At what pressure does AlB3As4 (Imm2) reach a volume per atom of 14.75 Å³, to within 0.03 Å³? Calculations with GFN1-xTB in tblite 0.8.0 answer this. The set of possible runs is fixed: 0, 1.5, 3 and 4.5 GPa.

At 0 GPa, the first value obtained is 15.19 Å³. So far the result is too high, and we know that pressure lowers the volume per atom. That points to 3 GPa as the next setting. It gives 14.73 Å³. This meets the target of 14.75 Å³ within the tolerance, so no further runs are needed. An interpolation between the runs puts exactly 14.75 Å³ at roughly 2.87 GPa.